### Search over biaxial strain in the (010) plane for a chosen strain normal to the plane of AgHgAsS3 (Cc)

The aim is to find the biaxial strain in the (010) plane that brings the strain normal to the plane of AgHgAsS3 (Cc) to 1.101 %, with a tolerance of 0.100 %. Runs were done with PBE in VASP. It should be kept in mind that calculations are possible at -1.6, -0.8, +0.8 and +1.6 % and at no other settings.

The first run, at +1.6 %, gives -1.047 %. The value so far is too low. Since a crystal that is stretched in a plane usually gets thinner across it, the next run uses +0.8 %, which gives -0.538 %. From a straight line through the two most recent results, the target should be met near -1.78 %. The run was made at -1.6 %, the nearest possible setting, giving 1.114 %. That lies within the tolerance, and no further runs were needed.